For AlGaO3 (R3), we seek the biaxial strain in the (0001) plane giving a minimum direct gap of 3.442 eV, with a tolerance of 0.030 eV, from PBE calculations carried out in GPAW 26.7.0. Prior to these calculations, the structures were relaxed with PBEsol. Calculations are available only at 0, +1, +2 and +3 %.

The calculation at 0 %, the starting point, gives 4.085 eV. Because the first run, at the end of the range, produced a value above the target, the search continued on the only side left. The run at +1 % gave 3.936 eV.

The last step went the right way, yet not far enough. A further run at +2 % gives 3.696 eV. Drawing a straight line through the last two results gives about +3.1 % for the target. At +3 %, the nearest setting available, the result is 3.456 eV. With this, the search for 3.442 eV is complete after four runs.